**Search among crystals that contain niobium for a specified maximum zone-centre phonon frequency without LO shift**

The task is to find, among 11 crystals that contain niobium, one whose maximum zone-centre phonon frequency without LO shift equals 418.4 cm⁻¹ within 20.0 cm⁻¹. Each candidate is calculated in turn with UPET 0.3.1 at the PET-MAD-S 1.6 level. The bulk modulus of each candidate is known from earlier calculations and is listed in the following table.

\begin{tabular}{lrr}
\hline
candidate & structure & bulk modulus (GPa) \\
\hline
TiNb5W2C4 & Pm & 226.81 \\
Zr2NbMo2C5 & I4/mmm & 252.86 \\
TiNbAl4 & Amm2 & 114.12 \\
NbW2Si6 & C222 & 188.80 \\
Ca4NbAsS8 & C2/m & 57.04 \\
HfNbGe4 & F222 & 123.70 \\
NbAs & I4\_1md & 154.56 \\
NbWSi4 & P2\_1/m & 176.37 \\
NbMo5 & Cmmm & 167.16 \\
TaNbN2 & P4/mmm & 268.77 \\
ZrNb3C4 & Pmmm & 269.77 \\
\hline
\end{tabular}

Among crystals that contain niobium, those with a higher bulk modulus have mostly been found to have a higher maximum zone-centre phonon frequency without LO shift as well. The choice is guided accordingly.

The first crystal calculated is TiNb5W2C4, with a maximum zone-centre phonon frequency without LO shift of 647.8 cm⁻¹.

Since the result is too high, a lower bulk modulus is required. The candidate HfNbGe4 (123.70 GPa) gives 249.3 cm⁻¹.

A straight line through the last two results puts the target at a bulk modulus of about 167.45 GPa. Of the candidates left, NbMo5 comes nearest, at 167.16 GPa. It gives 222.7 cm⁻¹.

For NbMo5, the rule of thumb fails, as the result departs from the target. Other factors besides the bulk modulus must play a part, and the search proceeds. As the value lies below the target, NbW2Si6 is selected, having a higher bulk modulus of 188.80 GPa. It gives 426.2 cm⁻¹.

The search is ended here, since this crystal is the one sought. It was found after four runs.